For Zn2CdO3 (Cm), we look for the strain along [100] under uniaxial stress at which the volume per atom comes to 13.672 Å³, allowing a deviation of 0.010 Å³. Each run uses PBE+D3 in SIESTA 5.4.2. Calculations are available only at the following settings: -1.5, 0, +1.5 and +3 %.

The first run, at +3 %, gives 13.695 Å³.

The value so far is too high. Because stretching a crystal usually gives it more volume, the next setting should lie on the side this indicates, so we try +1.5 %. It gives 13.644 Å³. Between the neighbouring settings +1.5 % and +3 % lies the target, 13.672 Å³, but neither result is within the tolerance. The search therefore ends without a match. The closest is +3 %, giving 13.695 Å³. Interpolating in a straight line gives about +2.3 %.